### Screening films with (100) faces by ionisation energy

The question is which of 9 films with (100) faces reaches an ionisation energy of 6.53 eV, to within 0.05 eV. Each candidate is calculated separately with PBEsol, using VASP 6.6.1.

The following table gives the mean nearest-neighbour distance of the candidates, taken from earlier calculations.

| candidate | crystal structure | film | mean nearest-neighbour distance (Å) |
|---|---|---|---|
| Zn2CdSeS2(100) | Imm2 | 7.9 Å | 2.3389 |
| Mg3Zn2HgO6(100) | C2 | 4.9 Å | 1.9082 |
| RbKS3(100) | Cmc2_1 | 14.7 Å | 2.5145 |
| Mg2Sn3O8(100) | C2/m | 9.9 Å | 2.0010 |
| SnSiO4(100) | I-4 | 10.5 Å | 1.6962 |
| ZnO(100) | P4_2/mnm | 11.1 Å | 1.9052 |
| MgZnHg3Te5(100) | Imm2 | 4.5 Å | 2.6933 |
| Al4InAs2P3(100) | Imm2 | 4.0 Å | 2.3421 |
| Al5As3P2(100) | I-4m2 | 7.9 Å | 2.3828 |

For films with (100) faces, earlier results give a useful rule: when the mean nearest-neighbour distance is larger, the ionisation energy is mostly lower. The choice below follows this rule.

We start with Zn2CdSeS2(100), which gives 5.84 eV. Too low. Following the rule of thumb, we pick Mg2Sn3O8(100), with a smaller mean nearest-neighbour distance of 2.0010 Å. The result is 6.52 eV. This matches the target of 6.53 eV within the tolerance, so this crystal is the one we are looking for.